At what biaxial strain in the (111) plane does SrH2 (fluorite) reach a minimum direct gap of 4.824 eV, to within 0.007 eV? Calculations with G0W0@LDA in ABINIT can settle this. The crystal structures were relaxed beforehand with PBEsol, not with the method used for these values. Only the following settings are available for the runs: -2.4, -1.2, 0, +1.2 and +2.4 %.

The first run, at 0 %, gives 4.771 eV.
This falls short of the target. To find out which way to move, the next run is at +1.2 %, and it comes out at 4.828 eV.
That meets the target within the tolerance, and the search ends here.